Question: what biaxial strain in the (001) plane gives CdZnS2 (Pm) a volume per atom of 21.991 Å³, within 0.040 Å³? Runs at several settings with PBEsol in VASP answer it. The available settings are -0.75, 0, +0.75 and +1.5 %. Runs at other values are not possible.

We start at +1.5 % and obtain 22.317 Å³.

Current value: too high. Because stretching a crystal usually gives it more volume, the search moves toward 0 %. Result: 21.916 Å³.

The target lies between the results at 0 % and +1.5 %, so the next run is at +0.75 %, between them. It gives 22.116 Å³.

The best that the available settings offer is 0 %, with 21.916 Å³, and that is still outside the tolerance. The target 21.991 Å³ lies between the results for the neighbouring settings 0 % and +0.75 %. A straight line through those two results crosses the target at about +0.28 %.